At which pressure does the c-axis lattice thermal conductivity at 300 K of MgF2 (rutile) reach 26.1 W/(m K), within 0.2 W/(m K)? We answer this with PET-OMat-S calculations in UPET. Runs can be performed at 0, 2, 4 and 6 GPa, but not at any intermediate setting.

At 0 GPa, the first result is 23.9 W/(m K). The first run used an end setting of the range and gave a value that is too low, so only settings on one side remain. We therefore continue with 4 GPa, which gives 27.1 W/(m K). Fitting a straight line to the last two runs gives about 2.8 GPa. Running at 2 GPa, the nearest setting, yields 26.0 W/(m K). This is within the tolerance, so the search ends here after three runs.